## Value of thickness of a film with (100) faces giving a required mean nearest-neighbour distance for MgSiN2 (Pna2_1)

For MgSiN2 (Pna2_1), the thickness of a film with (100) faces is varied until the mean nearest-neighbour distance is 1.763 Å within 0.002 Å. All runs use MACE-MPA-0 in MACE 0.3.16. Calculations can be run at 5.3, 7.9, 10.6 and 13.2 Å only.

The first run, at 10.6 Å, gives 1.795 Å. Too high, with no direction known from one run. A second run at 13.2 Å yields 1.804 Å. The result moved away from the target, so 7.9 Å, on the other side, is next: 1.781 Å. The last step went the right way but not far enough. At 5.3 Å the result is 1.762 Å. This meets the target within the tolerance. The search ends after four runs.

The runs, in the order in which they were carried out, are as follows.

```
thickness (Å),mean nearest-neighbour distance (Å)
10.6,1.795
13.2,1.804
7.9,1.781
5.3,1.762
```